Finding the strain along [001] under uniaxial stress that gives Ba2SrTi3O9 (P4/mmm) a target volume per atom

The goal is a volume per atom of 12.692 Å³, within 0.006 Å³, for Ba2SrTi3O9 (P4/mmm), and the setting we vary is the strain along [001] under uniaxial stress. All runs use PBE in the unnamed code. The calculations can only be carried out at -1, -0.5, 0, +0.5 and +1 %, so the answer has to come from among these settings.

The search begins at 0 %, where the value is 12.724 Å³. Our current value is too high. Physics points the way here: stretching a crystal usually gives it more volume. Following that, we moved to -1 % and obtained 12.662 Å³.

The linear estimate from the last two runs is about -0.52 %. The closest setting we can use is -0.5 %, which yields 12.693 Å³. This lies within the tolerance of the target, so the search ends here, after three runs.